Target density of IrWO4 (Cmmm) and the corresponding strain along [010] under uniaxial stress

The question is at which strain along [010] under uniaxial stress the density of IrWO4 (Cmmm) comes to 11.412 g/cm³, within 0.007 g/cm³. It was answered by calculations with LDA using Quantum ESPRESSO. Results can be obtained at -2.4, -1.6, -0.8 and 0 %, and at no other settings.

The search was begun at -2.4 %, where 11.503 g/cm³ was obtained. Because stretching a crystal usually lowers its density, a value that is too high indicates on which side the next setting should lie. Accordingly, -1.6 % was tried, with a result of 11.455 g/cm³.

A straight line through the last two runs reaches the target at about -0.88 %. The nearest available setting, -0.8 %, gave 11.407 g/cm³. With this, the target was reached to within the tolerance after three runs in total.